## A target minimum optical phonon frequency among crystals of space group Cm

The aim is to find which of 13 crystals of space group Cm has a minimum optical phonon frequency of 84 cm⁻¹, within 6 cm⁻¹. The minimum optical phonon frequency is calculated for one candidate at a time with PET-OMAD-S in UPET.

Earlier calculations provide the bulk modulus of each candidate, as listed below.

```
candidate      bulk modulus (GPa)
Cu2HgSnTeSeS2                  61
Si4Ge5Sn2C                     73
ZnCdHgSe3                      55
AlInB4Sb6                      73
Si3GeSn2                       63
Ta3NbCN3                      244
ZrHfV4                        132
AlGaPN                        114
MgAl4SnN6                     168
Sc4AlInSb6                     45
YScAl4N6                      171
Hg4TeSe2S                      48
CdHg2S3                        59
```

Among crystals of space group Cm, a higher bulk modulus has mostly come with a higher minimum optical phonon frequency in earlier results. The search used this to decide which candidate to try.

The first candidate is ZnCdHgSe3, and its minimum optical phonon frequency comes out as 30 cm⁻¹. Too low, so a crystal with a higher bulk modulus is tried: AlGaPN, at 114 GPa, which gives 85 cm⁻¹. The search stopped here, since this crystal gives the required value within the tolerance.